**Finding a crystal with the wanted ionisation energy among sheets that contain bismuth**

This page follows a search among 8 sheets that contain bismuth for an ionisation energy of 5.372 eV, within 0.050 eV. Each candidate gets its own PBEsol+D3 calculation in GPAW. We relax the crystal structures with PBE+D3(BJ) before these calculations. For each candidate, we already know the band gap from previous calculations. The table collects these values.

| candidate | form | band gap (eV) |
|---|---|---|
| BiSbI6 | single layer | 2.29 |
| BiSbTe2Se | turned 180°, Te over Sb | 0.50 |
| BiI3 | 3 layers | 2.35 |
| Bi2Sb4Te9 | 2 layers | 0.47 |
| InBiSe3 | 2 layers | 0.50 |
| Bi2TeSe2 | single layer | 1.09 |
| BiSbS3 | single layer | 1.14 |
| Bi3SbTe6 | single layer | 0.94 |

We choose candidates using a trend from earlier results for sheets that contain bismuth: where the band gap is larger, the ionisation energy is mostly higher. The first candidate is BiSbTe2Se, and its ionisation energy comes out as 4.794 eV. Too low, so we pick Bi2TeSe2, with a larger band gap of 1.09 eV, and get 5.923 eV. Fitting a straight line to the last two results gives about 0.80 eV for the band gap. The closest candidate left is Bi3SbTe6 (0.94 eV), which yields 5.080 eV. After three runs, no remaining candidate has a band gap between 0.94 eV and 1.09 eV, which is where the results and the search rule put the wanted crystal. The closest result comes from Bi3SbTe6, with 5.080 eV.